At which biaxial strain in the (0001) plane does the mean nearest-neighbour distance of In8TeSe6S (R3m) reach 2.620 Å? A deviation of 0.001 Å is allowed. The runs use PBE+D3(BJ) in the unnamed plane-wave code. The settings at which a calculation may be performed are restricted to -3, -2, -1 and 0 %.

The search begins at 0 %. There the value is 2.646 Å. So far the result was too high. It is known that stretching a crystal usually moves its atoms apart. That pointed to −2 % as the next setting. The run gave 2.629 Å. Draw a straight line through the last two results. It meets the target near −3.1 %. The closest setting is −3 %, which gives 2.620 Å. This is within the tolerance. The search ends here.